The goal is a minimum direct gap of 0.445 eV, to within 0.100 eV, among 9 films with (100) faces that contain oxygen. Candidates are calculated one after another with HSE06 in the unnamed code. The mean nearest-neighbour distance of each candidate is known from earlier calculations:

| candidate | crystal structure | film | mean nearest-neighbour distance (Å) |
|---|---|---|---|
| BiVO4(100) | I4_1/amd | 3.7 Å | 1.780 |
| ScHfTaO6(100) | P4_2nm | 9.6 Å | 1.950 |
| Ba2ZrO4(100) | I4/mmm | 6.3 Å | 2.228 |
| Ca2SnO4(100) | Pbam | 8.6 Å | 2.118 |
| Zn2GaNO2(100) | Cmc2_1 | 4.8 Å | 1.900 |
| Sr2ZnCu2S2O2(100) | I4/mmm | 4.0 Å | 2.209 |
| Sr3SiO(100) | Pnma | 10.6 Å | 2.631 |
| Pb3O4(100) | Pbam | 6.8 Å | 2.193 |
| LaZnPO(100) | P4/nmm | 12.0 Å | 2.355 |

Earlier results for films with (100) faces that contain oxygen show that those with a larger mean nearest-neighbour distance mostly have a smaller minimum direct gap. This guides the choice of candidates.

1. The first candidate is ScHfTaO6(100), with a minimum direct gap of 5.336 eV.
2. Too high, so next comes a crystal with a larger mean nearest-neighbour distance: Sr3SiO(100), at 2.631 Å. It gives 0.453 eV.

This is the crystal that was looked for. Total: two runs.